This search concerns NaYGe2O6 (P4/mmm): which pressure gives a band gap of 1.806 eV, within 0.040 eV? Each run is a revPBE calculation in SIESTA. The geometries were taken from an earlier relaxation with PBEsol. We can only run the calculations at 0, 4, 8 and 16 GPa.

At 0 GPa, the first result is 0.959 eV. The value from the first run, made at the extreme setting, is too low. With only one direction left, we take 8 GPa next. The result is 1.404 eV. Following a straight line through the two latest results, the target should lie near 15.2 GPa. The run at 16 GPa, the nearest setting, gives 1.806 eV. That result is close enough to the target of 1.806 eV, and we stop after three runs.

Here is every run from the steps above, listed in the order we made them.

| pressure (GPa) | band gap (eV) |
|---|---|
| 0 | 0.959 |
| 8 | 1.404 |
| 16 | 1.806 |